Here we want to know what strain along [001] under uniaxial stress brings the volume per atom of Ta3NbSe16I2 (F222) to 25.03 Å³, within a tolerance of 0.04 Å³. Each step is a calculation with PET-OMat-S+D3(BJ) using UPET 0.3.1. In this tutorial, the only settings we can run are -2, -1, 0, +1 and +2 %.

As a first run, we take 0 %. This gives 25.34 Å³. So far the value is too high. Since stretching a crystal usually gives it more volume, the next setting should lie on the side this points to, so we try -2 %. It gives 24.95 Å³.

The runs at -2 % and 0 % enclose the target, so we try -1 % between them. The result is 25.14 Å³. Neighbouring settings -2 % and -1 % bracket the target of 25.03 Å³, yet neither comes within the tolerance, so no setting works here. Of the two, -2 % comes closest, giving 24.95 Å³. Drawing a straight line between the two results, we would reach the target at about -1.6 %.